I wanted to know at which pressure the mean nearest-neighbour distance of GaS (R-3m) would come to 2.301 Å, within 0.001 Å. This was worked out with r2SCAN+D3(BJ) calculations in VASP 6.6.1. Calculations could be done only for the settings 0, 1, 2 and 4 GPa, and no values between or beyond these were available.

The first run, at 0 GPa, gave 2.329 Å. At this point the value was too high. From physics, pressure usually brings the atoms closer together. Following this, 2 GPa was run next and gave 2.314 Å. The last two runs, joined by a straight line, pointed to about 3.7 GPa. Since the nearest available setting was 4 GPa, the run was made there. It gave 2.301 Å. This was within the tolerance of the target, so the search ended.